The density of crystals of three elements and a search for a target value

There are 11 crystals of three elements to choose from. The aim is a density of 13.2 g/cm³, within 0.3 g/cm³. Candidates are calculated one after the other with MACE-MPA-0 in MACE.

The table below lists the mean atomic mass of each candidate. These values are already known.

| candidate | mean atomic mass (u) |
|---|---|
| Ni2Pt4Si3 (Amm2) | 109.11 |
| BaTiO3 (P6_3/mmc) | 46.64 |
| Ti3InC (Pm-3m) | 54.09 |
| Zr3N2O3 (Cmc2_1) | 43.71 |
| In2SbAs (R-3m) | 106.58 |
| TaWSi2 (Pmc2_1) | 105.24 |
| CoCu2Ag (Pmmm) | 73.47 |
| Zn3CdS4 (P-43m) | 54.60 |
| Mg3ZnO4 (Pm) | 25.29 |
| Ge2SnSe3 (P4/mmm) | 83.48 |
| MgHfN2 (P3m1) | 57.70 |

We use a rule from earlier results for crystals of three elements. In these crystals, the density mostly rises with the mean atomic mass. So a higher mean atomic mass points to a higher density. First, Mg3ZnO4 is calculated. Its density is 3.4 g/cm³. The value is too low. We therefore choose a crystal with a higher mean atomic mass. That crystal is Ni2Pt4Si3, with 109.11 u. It gives 13.0 g/cm³. This crystal meets the target within the tolerance. No further candidates are needed.